Goal: a minimum direct gap of 2.5 eV ± 0.1 eV among 15 crystals that contain cadmium. Candidates are calculated one by one (PBE, GPAW).

Earlier calculations give the formation energy of each candidate:

```
candidate,structure,formation energy (eV/atom)
CdSnO2,I4mm,-1.18
Cd4TeS3,Amm2,-0.57
Zn5CdS6,P3m1,-0.78
MgZn2CdTe4,Cm,-0.56
ZnCd3Te2Se2,P3m1,-0.53
Zn2CdHgTe4,Cm,-0.38
CdPbTeSe,Pmm2,-0.38
Mg2ZnCdO4,P4mm,-1.84
Cd6TeSe2S3,P31m,-0.60
MgCdSn3Se5,Cm,-0.57
V2CdO6,C2/m,-2.06
ZnCd2Se2S,Cm,-0.67
CdSnS3,R-3,-0.43
Zn2CdTeSe2,P3m1,-0.58
Zn2CdHgTe4,P-42m,-0.39
```

For crystals that contain cadmium, earlier results link a higher formation energy mostly to a smaller minimum direct gap. The next candidate is picked accordingly.

Zn2CdHgTe4 (Cm) comes first and yields 0.4 eV. Below the target, so a lower formation energy is needed: V2CdO6, at -2.06 eV/atom, gives 2.5 eV. The result meets 2.5 eV within the tolerance, and this crystal is the one looked for.